We want the pressure at which Mg2Si (antifluorite) has a density of 2.217 g/cm³, to within 0.010 g/cm³. To find it we run PET-OMAD-S in UPET at several settings. Calculations can be done at 0, 2, 4 and 6 GPa, and at no other setting.

A first calculation at 0 GPa yields 2.016 g/cm³. The current result is too low. It helps to recall that pressure raises the density. Following that, we moved to 4 GPa, with a result of 2.151 g/cm³. Drawing a straight line through the last two points puts the target near 6.0 GPa. So we go to 6 GPa, which gives 2.213 g/cm³. That is within the tolerance, so the search ends here.